Target: a mean nearest-neighbour distance of 2.428 Å for In3AsPN (P3m1), to within 0.001 Å, by varying the biaxial strain in the (0001) plane. Calculations were done with PBE in CP2K 2026.2. Only 0, +1.5, +3 and +4.5 % can be used as settings for the runs.

At +4.5 % the result is 2.447 Å. The value so far is too high. Since stretching a crystal usually moves its atoms apart, the next run uses +1.5 %, which gives 2.429 Å. That falls within the tolerance, which ends the search after two runs.